# Finding the biaxial strain in the (001) plane that gives ZnCdSnO4 (Pmma) a chosen mean nearest-neighbour distance

The question is which biaxial strain in the (001) plane brings the mean nearest-neighbour distance of ZnCdSnO4 (Pmma) to 2.053 Å, within 0.001 Å. Runs with PBE in VASP are used to find it. Runs could be carried out at -1.6, -0.8, 0, +0.8 and +1.6 % and at no other setting.

At 0 %, the result is 2.061 Å. The value obtained so far was too high. It is known that stretching a crystal usually moves its atoms apart. The next run therefore used -1.6 %, on the side this points to. It gave 2.054 Å. With this result, the target of 2.053 Å is met within the tolerance. The search is complete.